Which of 11 crystals of four elements has a maximum atomic spin moment of 0.86 μB, within 0.10 μB? The maximum atomic spin moment is calculated with revTPSS in VASP 6.6.1, one candidate at a time.

The table below lists the mean nearest-neighbour distance for each candidate, taken from earlier calculations.

```
candidate,mean nearest-neighbour distance (Å)
BaCaRu2O6 (Amm2),2.109
Co2NiCu4Pt (P4mm),2.483
Fe2CoNiB4 (Pm),1.948
MnFeNiPt (P4mm),2.528
FeRe2SnC (P4/mmm),2.163
KHf2TiO6 (Amm2),2.064
MnFeNiPd (P4mm),2.523
TiV2WO8 (Pm),1.923
TiNbCrN3 (P3m1),2.102
Mn2FeSnC (P4/mmm),2.079
HfVSiC (R3m),2.237
```

For crystals of four elements, earlier results suggest that the maximum atomic spin moment tends to be larger when the mean nearest-neighbour distance is larger. We let this guide the search.

1. A calculation for MnFeNiPt comes first and yields 3.55 μB.
2. The result is above the target. The next candidate should have a smaller mean nearest-neighbour distance, so we take Fe2CoNiB4 (1.948 Å) and obtain 0.91 μB.

Since this crystal meets the target, the search is finished after two runs.